Finding the biaxial strain in the (0001) plane that gives HfMoN2 (P-6m2) a set mean nearest-neighbour distance

The task: find the biaxial strain in the (0001) plane that gives HfMoN2 (P-6m2) a mean nearest-neighbour distance of 2.0533 Å, within 0.0050 Å. We calculate with PET-OMAD-S in UPET 0.3.1. We restrict the search to the settings we can compute, which are -4.5, -3, -1.5 and 0 %.

We begin with 0 %. This gives 2.0862 Å.

Our current result is too high. Because stretching a crystal usually moves its atoms apart, we choose −1.5 % next. That run gives 2.0549 Å.

This meets the target of 2.0533 Å. The search ends.